The aim is to establish the shear strain between [110] and [001] for which the mean nearest-neighbour distance of Si9Pb (I-4) lies within 0.001 Å of 2.366 Å. To this end, runs at several settings were made with r2SCAN in VASP. It should be understood that results can be obtained solely at 0, +1.8, +3.6 and +5.4 %.

Starting at +1.8 %, one obtains 2.379 Å. The result lies above the target. To establish which way to move, a second run is made at +3.6 %, yielding 2.373 Å. According to a straight line through the last two points, the target lies at about +5.7 %. Of the available settings, +5.4 % is nearest. It yields 2.366 Å. The result is thus close enough to the target, and the search is complete after three runs.